This page records a search for the strain along [110] under uniaxial stress at which the density of TaRu3 (Cu3Au type) comes to 13.975 g/cm³, with a tolerance of 0.004 g/cm³. All runs use PBEsol in VASP. Only the settings 0, +0.5, +1 and +1.5 % are available for runs.

A first calculation at +0.5 % yields 14.007 g/cm³. The value so far is too high. Since stretching a crystal usually lowers its density, the next run moves to +1.5 %, which gives 13.948 g/cm³.

A linear estimate from the last two runs gives about +1.04 %. The nearest setting we can use is +1 %, and it yields 13.977 g/cm³. The result lies within the tolerance, which ends the search after three runs.